At which biaxial strain in the (001) plane does the mean nearest-neighbour distance of TaVMoSi6 (P2) equal 2.497 Å, within 0.005 Å? The question is answered by PBE calculations in GPAW 26.7.0. The admissible settings for a run are limited to -2.4, -1.2, 0, +1.2 and +2.4 %.

Starting at 0 %, the calculation gives 2.523 Å. At this stage the result was too high. It is known that stretching a crystal usually moves its atoms apart. Accordingly, the search moved to −1.2 %, where the calculated value was 2.498 Å. This result lies within the tolerance, and the search ended.